# Using the biaxial strain in the (0001) plane to bring the in-plane stress of BN (P-6m2) to a wanted value

Suppose we need BN (P-6m2) with an in-plane stress of -20.130 GPa, within 2.000 GPa. Which biaxial strain in the (0001) plane achieves this? Calculations with rev-vdW-DF2 in VASP 6.6.1 will tell. Calculations are available only at the following settings: -1.6, -0.8, +0.8 and +1.6 %.

The first run, at -0.8 %, gives -9.071 GPa.

So far the result is too high. We know that more stretching needs more tensile stress. Following that, the next run uses -1.6 % and yields -18.873 GPa. Since this result is within the tolerance of the target, no further run is needed.